Among 16 crystals that contain oxygen, an elastic constant C44 of 26.5 GPa (tolerance 3.0 GPa) is sought. Each candidate is calculated in turn with SevenNet-0 using SevenNet.

The formation energy of each candidate is known from previous calculations:

<table>
<tr><th>candidate</th><th>structure</th><th>formation energy (eV/atom)</th></tr>
<tr><td>ZrHfNb2O8</td><td>I-4</td><td>-2.8649</td></tr>
<tr><td>Ba3Mg2CdB3O9F3</td><td>R3</td><td>-2.8188</td></tr>
<tr><td>Cd4SiGeO8</td><td>I-4</td><td>-1.6205</td></tr>
<tr><td>Ca2SO</td><td>P4/mmm</td><td>-2.3161</td></tr>
<tr><td>MgIn2O4</td><td>spinel</td><td>-1.9066</td></tr>
<tr><td>MgZnO2</td><td>P-4m2</td><td>-2.0564</td></tr>
<tr><td>LuYO2F2</td><td>R3m</td><td>-3.8872</td></tr>
<tr><td>MgAl4CdO8</td><td>F-43m</td><td>-2.7224</td></tr>
<tr><td>In6IrSn2O8</td><td>Fm-3m</td><td>-1.2777</td></tr>
<tr><td>ScAl3O6</td><td>R3</td><td>-3.1408</td></tr>
<tr><td>Ba2Hf3PbO9</td><td>P4/mmm</td><td>-3.1388</td></tr>
<tr><td>MgHfO3</td><td>R-3</td><td>-3.2128</td></tr>
<tr><td>BaPbO3</td><td>cubic perovskite</td><td>-1.7272</td></tr>
<tr><td>BaNaHfNbO6</td><td>F-43m</td><td>-2.9246</td></tr>
<tr><td>Al3InO6</td><td>R3</td><td>-2.6247</td></tr>
<tr><td>MgIn2SnO6</td><td>P-6m2</td><td>-1.7049</td></tr>
</table>

The choice follows a trend seen in earlier results for crystals that contain oxygen: where the formation energy is higher, the elastic constant C44 is mostly lower.

The search starts with MgIn2O4, which gives 59.5 GPa.

Since the value is above the target, a candidate with a higher formation energy follows: In6IrSn2O8, at -1.2777 eV/atom. Result: 9.6 GPa.

From the last two points, a linear estimate points to a formation energy of roughly -1.4907 eV/atom. Cd4SiGeO8, with -1.6205 eV/atom, is the nearest candidate left. Its result is 32.8 GPa.

After three runs, no match was found. The results so far and the rule that guided the search place the wanted formation energy between -1.6205 eV/atom and -1.2777 eV/atom, and no untried candidate falls in that range. The closest result was that of Cd4SiGeO8, at 32.8 GPa.